The task was to set the strain along [001] under uniaxial stress so that ZrTiSi4 (F222) had a volume per atom of 15.06 Å³, within 0.02 Å³. Calculations with PBEsol in Quantum ESPRESSO answered it. The answer had to come from runs at 0, +1, +2 and +3 %. Those were the only settings allowed.

A first run at +1 % came out at 15.17 Å³.

We had a value that was too high. The physics was clear: stretching a crystal usually gives it more volume. So 0 % came next. Its result was 15.07 Å³. The result was close enough to the target of 15.06 Å³. The search ended after two runs.